Screening point defects in crystals that contain nitrogen for a target substitution energy

The task is to find, among 9 point defects in crystals that contain nitrogen, a crystal whose substitution energy is 5.52 eV to within 0.30 eV. Each candidate is calculated in turn with PBEsol, using the unnamed plane-wave code.

Before starting, we gather the change in volume per atom of each candidate from earlier calculations in the following table.

```
candidate  crystal structure                      defect  change in volume (%)
Ga2InN3                   Cm  Al-doped, cell of 24 atoms                  -3.2
Hf5N4                   R-3m  Zr-doped, cell of 36 atoms                   0.2
Si2N2O                Cmc2_1  Cd-doped, cell of 40 atoms                   2.6
HfTaNb4N6               Amm2   O-doped, cell of 24 atoms                   0.3
HfN                rock salt  As-doped, cell of 54 atoms                   2.5
Ti4C3N                 Pm-3m   S-doped, cell of 32 atoms                   3.3
TaNbN2                 P-6m2  Hf-doped, cell of 36 atoms                   0.4
Al3GaP2N2               P3m1  Zn-doped, cell of 32 atoms                  -0.9
CuCSN                    R3m  Sb-doped, cell of 32 atoms                   3.5
```

We can guide the search with a trend seen in earlier results for point defects in crystals that contain nitrogen: where the change in volume per atom is larger, the substitution energy is mostly higher as well.

Our first choice is Zn-doped Al3GaP2N2. Its substitution energy is 0.21 eV. That falls short of the target, so we move to As-doped HfN, which has a larger change in volume per atom of 2.5 %. The calculation gives 5.33 eV. This is the crystal we wanted, found after two runs.